Searching films with (110) faces for a crystal with the surface energy I need

Among 13 films with (110) faces, I looked for one with a surface energy of 0.852 J/m² (within 0.040 J/m²), calculating the candidates one after another with SevenNet-l3i5+D3(BJ) in SevenNet 0.13.0. From earlier calculations, the mean nearest-neighbour distance of each candidate is already known:

| candidate | crystal structure | film | mean nearest-neighbour distance (Å) |
|---|---|---|---|
| AlN(110) | zinc blende | 9.3 Å | 1.85 |
| In2Si2O7(110) | C2/m | 15.7 Å | 1.73 |
| CuInS2(110) | I-42d | 7.9 Å | 2.30 |
| NbBiTe4(110) | Imma | 5.7 Å | 2.73 |
| NaF(110) | rock salt | 9.8 Å | 2.27 |
| TaRhO4(110) | I4_1md | 4.7 Å | 1.92 |
| CsRbClF(110) | P4mm | 6.3 Å | 2.84 |
| InCuSe2(110) | I-42d | 8.3 Å | 2.42 |
| Ca2Ti2MnO8(110) | C2/m | 15.6 Å | 1.95 |
| Na3Bi(110) | Fm-3m | 8.1 Å | 3.15 |
| GaAs(110) | zinc blende | 6.0 Å | 2.44 |
| TiO2(110) | I4_1/amd | 5.3 Å | 1.81 |
| RbBr(110) | rock salt | 9.9 Å | 3.43 |

For films with (110) faces, earlier results show that the surface energy is mostly lower where the mean nearest-neighbour distance is larger, so the search follows that trend.

For the first candidate, InCuSe2(110), the calculated surface energy is 0.554 J/m².

Being too low, this calls for a candidate with a mean nearest-neighbour distance that is smaller. NaF(110), at 2.27 Å, gives 0.884 J/m².

That matches the target of 0.852 J/m², and the search ends after two runs.